Finding the share of In replaced by Sc that gives InAlN2 (P3m1) a chosen lattice parameter c

The share of In replaced by Sc is adjusted until the lattice parameter c of InAlN2 (P3m1) lies within 0.0050 Å of 5.4388 Å. Each run uses PBEsol as implemented in VASP 6.6.1. Runs could be carried out at 0, 33.3, 66.7 and 100 % and at no other setting.

The first run, at 66.7 %, gives 5.3542 Å.

The result lies below the target. To find the direction, a second run follows at 100 %, giving 5.1176 Å.

The result moved away from the target. The search therefore turns to 33.3 %, on the opposite side, which gives 5.4354 Å.

This value is within the tolerance. The search ends after three runs.